## Tuning the strain normal to the plane of TiV2WN4 (Pmm2) by biaxial strain in the (001) plane

Exercise: at which biaxial strain in the (001) plane does the strain normal to the plane of TiV2WN4 (Pmm2) reach -0.8 %, within 0.1 %? Calculations with PET-OMat-S in UPET 0.3.1 answer this. The available settings are limited to -1.6, -0.8, +0.8 and +1.6 %.

The first run, at +0.8 %, gives -0.4 %. So far the result is too high, and a crystal that is stretched in a plane usually gets thinner across it. This points to +1.6 %, which gives -0.8 %. The result meets the target -0.8 % within the tolerance, so no further run is needed.